**Pressure needed for a given density in ZnCu2SnO4 (P4mm)**

The aim is to find the pressure at which ZnCu2SnO4 (P4mm) has a density of 5.80 g/cm³, within 0.03 g/cm³. Method: r2SCAN+D3(BJ) in the unnamed plane-wave code. The search is limited to 0, 1.5, 3 and 4.5 GPa, as runs at other settings are not possible.

The search starts at 3 GPa, with a result of 6.03 g/cm³. 0 GPa comes next, because pressure raises the density and the value so far is too high. It gives 5.54 g/cm³. A linear estimate from the last two runs puts the target near 1.6 GPa. The closest setting, 1.5 GPa, gives 5.82 g/cm³. This is within the tolerance of the target, so the search ends.

For reference, the runs above are listed here in the order they were done.

```
pressure (GPa)  density (g/cm³)
3                          6.03
0                          5.54
1.5                        5.82
```